## Target formation energy within a set of crystals that contain potassium

Among 9 crystals that contain potassium, one is sought whose formation energy equals −2.7587 eV/atom to within 0.0700 eV/atom. Calculations with PET-MAD-S 1.6 in UPET are made for a single candidate at a time.

The mean nearest-neighbour distance of each candidate is known from earlier calculations and is listed below.

| candidate | structure | mean nearest-neighbour distance (Å) |
|---|---|---|
| K2PbIF6 | Fm-3m | 2.450 |
| KNa2InF6 | Fm-3m | 2.323 |
| KBeSb | P6_3/mmc | 2.832 |
| K2Ge2SbP | P3m1 | 2.844 |
| K6Au2Si5Ge3 | Pm | 2.772 |
| RbKMg4As2S2 | C222 | 2.583 |
| KBr2Cl | P4/mmm | 2.696 |
| K2SiPbTe4 | C2/m | 3.042 |
| RbKCu6S4 | Cm | 2.435 |

Among crystals that contain potassium, a larger mean nearest-neighbour distance has mostly gone with a higher formation energy in earlier results. This trend is used to choose which candidate to try. The first candidate is RbKMg4As2S2, whose formation energy comes out at −1.0006 eV/atom. With the value above the target, a candidate with a smaller mean nearest-neighbour distance is needed, and RbKCu6S4 (2.435 Å) gives −0.5988 eV/atom. The result for RbKCu6S4 moved away from the target, against the rule of thumb, so the mean nearest-neighbour distance is evidently not the only factor. The search continues. Since the result is above the target, KNa2InF6 is chosen next for its smaller mean nearest-neighbour distance of 2.323 Å. Its result is −2.7436 eV/atom. This meets the target of −2.7587 eV/atom to within tolerance, and the search among the crystals ends.